At which thickness of a film with (11-20) faces does the electron affinity of Mg2PBr (R3m) come to 4.080 eV, within 0.030 eV? We answer this with calculations using PBE in GPAW. Calculations were possible only at 4.2, 8.5, 12.7 and 16.9 Å.

The search begins at 16.9 Å, with a result of 4.176 eV.

With the first run at an extreme setting and its value too high, every remaining setting lies on one side of it. Of these, we take 12.7 Å next, and it gives 4.092 eV.

That is close enough to the target of 4.080 eV, and the search stops after two runs.